**Searching crystals of space group P3m1 that contain nitrogen for a wanted effective hole mass**

Problem: which of 11 crystals of space group P3m1 that contain nitrogen has an effective hole mass of 0.32 mₑ, within 0.02 mₑ? The effective hole mass is calculated with LAK in VASP 6.6.1, one candidate at a time.

From earlier calculations, the candidates have the band gaps shown in the table.

```
candidate  band gap (eV)
GaIn3N4             0.47
ScBN2               2.64
In2BN3              0.61
ScInBN3             1.78
GaB2PN2             1.50
GaAlN2              3.65
Al2In3BN6           1.17
ZnSiN2              1.38
ScIn3N4             1.04
GaBPN               1.03
AlBN2               5.37
```

For crystals of space group P3m1 that contain nitrogen, earlier results suggest that a larger band gap mostly comes with a larger effective hole mass. The candidates are picked with this in mind. For ZnSiN2, the first candidate, the calculation gives 0.81 mₑ. To bring the value down, GaIn3N4 is taken next, since its band gap is smaller (0.47 eV). The result is 0.18 mₑ. Drawing a straight line through the last two results gives a band gap of about 0.67 eV for the target. Next, then, is In2BN3 (0.61 eV), with 0.29 mₑ. To bring the value up, GaBPN is taken next, since its band gap is larger (1.03 eV). The result is 0.39 mₑ. Result: no crystal found. From the results so far and the rule that guided the search, the wanted crystal should have a band gap between 0.61 eV and 1.03 eV, yet none of the untried candidates falls in that range. The closest result was that of In2BN3, with 0.29 mₑ.